Search for the strain along [001] under uniaxial stress that brings the volume per atom of CoRu7 (Amm2) to 12.933 Å³, within 0.006 Å³. The values are calculated with PBEsol in VASP 6.6.1. The calculations can be done at -1, -0.5, 0, +0.5 and +1 % and at no other setting.

At -0.5 %, the first run gives 12.914 Å³.

Because stretching a crystal usually gives it more volume and the current value is too low, the next setting to try is 0 %. This yields 12.946 Å³. The target of 12.933 Å³ sits between two neighbouring settings, -0.5 % and 0 %. Neither result is within the tolerance. The best available choice is 0 %, which gives 12.946 Å³. A linear estimate places the target at about -0.20 %.